For Al4GaP4N (Imm2), where does the uniaxial stress hit 0.771 GPa, to within 0.200 GPa, as we vary the strain along [001] under uniaxial stress? We find out with PBEsol in Quantum ESPRESSO. What we have to work with is a fixed set of settings, namely -2, -1, +1 and +2 %.

First we try +2 %. That gives 1.745 GPa.

What we have so far is too high. Physics helps here: more stretching needs more tensile stress. Following that, the next setting is +1 %, and it gives 0.848 GPa.

That is within the tolerance of the target, so the search stops here.